Search among crystals of space group P3m1 for a target band gap

Sought: one of 9 crystals of space group P3m1 with a band gap of 3.6 eV, within 0.1 eV. Candidates are calculated one at a time with PBE+U in SIESTA 5.4.2. Earlier calculations give the mean nearest-neighbour distance for each candidate, as follows.

```
candidate    mean nearest-neighbour distance (Å)
Zr2TiPb3O9                                 2.126
ZrSi3O8                                    1.655
Hf2TiPb3O9                                 2.133
BaSrSnPbO6                                 2.237
BaSrMnSnO6                                 2.123
BaSrVSnO6                                  2.145
ZrTi3O8                                    1.841
ZrSn3O8                                    1.952
ZrHfTiPb3O9                                2.131
```

The choice is guided by earlier results for crystals of space group P3m1: a larger mean nearest-neighbour distance usually comes with a smaller band gap.

The first candidate is ZrSn3O8, with a band gap of 1.6 eV. The result lies below the target, so ZrSi3O8 is tried next, as its mean nearest-neighbour distance is smaller (1.655 Å). It gives 4.8 eV. This is too high, so the next candidate has a larger mean nearest-neighbour distance: ZrTi3O8, with 1.841 Å. It gives 3.6 eV. The result is within the tolerance. This crystal is the one sought, found after three runs.